Among 13 crystals that contain platinum, a crystal is sought with a volume per atom of 21.9 Å³, within a tolerance of 0.3 Å³. The volume per atom of each candidate is calculated in turn with PBE+D3(BJ), using GPAW 26.7.0.

Known values of the mean atomic mass for all candidates are collected in the table below.

```
candidate    structure  mean atomic mass (u)
PtSnTe2SeS        P3m1                 113.3
HfPt2S6          P-31m                  84.6
PdPtTe2Se2          Pm                 119.1
Pt2SnTe6         P-3m1                 141.6
Tl2Pt4Bi3I3         Cm                 183.1
HfPtSe4           C2/m                 114.9
PtAs2            P-3m1                 115.0
PtPBr             P3m1                 102.0
ZrPtSe2S2        P-3m1                  84.7
HfVPtTe6          P3m1                 132.2
PtTeS             P3m1                 118.2
PtS2         CdI2 type                  86.4
PtSnSe4           P2/m                 104.9
```

Previous results for crystals that contain platinum indicate that the volume per atom is mostly larger where the mean atomic mass is higher. This relation informs the selection.

The first calculation, for HfPtSe4, gives a volume per atom of 22.7 Å³.

Being too high, this value points to a crystal with a lower mean atomic mass. PtSnSe4, with 104.9 u, is calculated next and gives 22.4 Å³.

The last two results, joined by a straight line, point to a mean atomic mass of about 88.2 u. This is best matched among the remaining candidates by PtS2 (86.4 u), for which the value is 17.2 Å³.

On a linear estimate, the target should be met at a mean atomic mass near 103.1 u. PtPBr, with a mean atomic mass of 102.0 u, is the nearest of the remaining crystals and gives 21.0 Å³.

The search concluded without a result after four runs. Taken together with the guiding criterion, the computed values indicate a mean atomic mass between 102.0 u and 104.9 u for the sought crystal, but no untried candidate lies within that range. Of the crystals studied, PtSnSe4 came nearest, with 22.4 Å³.